### Locating a prescribed volume per atom within crystals that contain magnesium

The task is to find a crystal with a volume per atom of 14.97 Å³, within 0.80 Å³, among 14 crystals that contain magnesium. Each candidate is calculated separately with MACE-MPA-0 in MACE 0.3.16.

The following table gives the known mean atomic mass of each candidate.

```
candidate    structure  mean atomic mass (u)
Mg3ZnS4         P4/mmm                    33
Mg2PN3          Cmc2_1                    20
Ca2Mg4Bi3As         Cm                    88
MgNb2O6           C2/m                    34
MgZrO3            P4mm                    33
Mg3Sb2           Pn-3m                    63
MgTiNi2Bi2         R3m                   101
SrMg2Ag         P4/mmm                    61
MgZnSi2O6           R3                    24
MgHg2           I4/mmm                   142
MgSnPbTe3         P3m1                   122
MgAu            P4/nmm                   111
Mg2HgSeS2         P3m1                    65
Mg2ZnO3         Cmc2_1                    27
```

Among crystals that contain magnesium, a higher mean atomic mass has mostly gone with a larger volume per atom in earlier results. The search uses this to choose among the candidates. We begin with MgSnPbTe3, which gives 31.72 Å³. The result exceeds the target. We therefore turn to MgZrO3, whose mean atomic mass of 33 u is lower. Its value is 14.94 Å³. The result for MgZrO3, 14.94 Å³, meets the target. In total, two runs were needed.